## Searching crystals that contain gallium for a target Debye temperature

For 14 crystals that contain gallium, a Debye temperature of 510 K is sought, within 10 K. One candidate at a time is calculated, using MACE-MPA-0 in MACE.

For each candidate, the mean atomic mass is known in advance. The values are as follows.

| candidate | structure | mean atomic mass (u) |
|---|---|---|
| AlGa3Sb3As | Amm2 | 85 |
| Al2Ga4PN5 | P3m1 | 36 |
| GaIn5Sb3As3 | Cm | 103 |
| GaB3P4 | P-43m | 28 |
| Ga4Fe | Im-3m | 67 |
| Li3AlGa2O6 | Cm | 24 |
| AlGa3SbAs3 | Cm | 73 |
| Al3GaGeSb2Te | Cm | 74 |
| GaCd2Ni3 | P4/mmm | 78 |
| Sc2AlGaCd2O8 | Pm | 39 |
| AlGa3P2N2 | Cm | 41 |
| Al3Ga4As6P | I-4m2 | 60 |
| ScGaCu2O4 | P-6m2 | 38 |
| AlGaInN3 | Cm | 42 |

It has been found for crystals that contain gallium that, where the mean atomic mass is higher, the Debye temperature is mostly lower. This guides the search.

1. For Sc2AlGaCd2O8, taken first, a Debye temperature of 406 K is found.
2. The value is too low. The next candidate, Li3AlGa2O6, has a lower mean atomic mass (24 u). For it, 506 K is obtained.

The target of 510 K is met by this crystal. The search stops here.